The task is to find the biaxial strain in the (11-20) plane at which the minimum direct gap of TiSi3O8 (R-3m) reaches 4.44 eV, within 0.01 eV, using PBEsol calculations in VASP 6.6.1. The available settings were limited to -2.25, -1.5, -0.75 and 0 %.

At 0 %, the first run yields 4.35 eV. A value below the target came from the very first run, which used an extreme setting. Only the settings on the opposite side are left, and −1.5 % is tried next, giving 4.45 eV. Here the target of 4.44 eV is met within the tolerance, after two runs in total.